This study searches among 12 crystals of three elements for one with a heat capacity at 300 K of 24.13 J/(K·mol of atoms), to within 0.30 J/(K·mol of atoms), calculating candidates one by one with PET-OMAD-S in UPET. The table below gives the volume per atom of each candidate, taken from earlier calculations.

| candidate | structure | volume per atom (Å³) |
|---|---|---|
| FeAsS | P2_1/c | 13.907 |
| Zr2TaC3 | I4/mmm | 12.023 |
| TlCu2S2 | I4/mmm | 18.286 |
| CaAuBi | half-Heusler | 26.675 |
| Ca3TlCd2 | P-3m1 | 27.120 |
| ZrTa3C4 | Pm-3m | 11.291 |
| BeHgS2 | P-4m2 | 19.002 |
| Ga3InP4 | P-43m | 21.378 |
| Hf3AlB8 | P6/mmm | 9.463 |
| NbCu3Se4 | P-43m | 21.803 |
| Co3NiSi8 | Pm-3m | 12.557 |
| MgAlAg2 | Heusler | 16.650 |

In earlier results for crystals of three elements, candidates with a larger volume per atom have mostly had a higher heat capacity at 300 K. This is used here to narrow the choice.

The first calculation, for FeAsS, yields a heat capacity at 300 K of 21.48 J/(K·mol of atoms). Since the last result is too low, Ga3InP4 is chosen next for its larger volume per atom of 21.378 Å³. The calculation gives 22.24 J/(K·mol of atoms). As the result falls short of the target, we turn to a crystal with a larger volume per atom, namely CaAuBi (26.675 Å³), which yields 24.95 J/(K·mol of atoms). To bring the value down toward the target, we move to a smaller volume per atom with NbCu3Se4, whose volume per atom is 21.803 Å³. Its result is 23.67 J/(K·mol of atoms). The closest that any computed crystal came was 23.67 J/(K·mol of atoms), for NbCu3Se4. The earlier results and the search rule suggest that a crystal meeting the target of 24.13 J/(K·mol of atoms) would have a volume per atom between 21.803 Å³ and 26.675 Å³. As no untried candidate lies between these two values, the search ends at this point with no crystal found.